# Finding the share of Rh replaced by In at which CuRhO2 (R-3m) reaches a given maximum zone-centre vibration frequency

Using PET-OMAD-S in UPET 0.3.1, we search for the share of Rh replaced by In at which the maximum zone-centre vibration frequency of CuRhO2 (R-3m) lies within 2 cm⁻¹ of 651 cm⁻¹. Only the settings 0, 33.3, 66.7 and 100 % are open to calculation, so the search proceeds over this list alone.

Starting at 66.7 %, we find 660 cm⁻¹.

We are above the target and do not yet know the direction to move in, so we calculate at 100 % as well and get 651 cm⁻¹. The result lies within the tolerance, and the search for 651 cm⁻¹ is complete after two runs.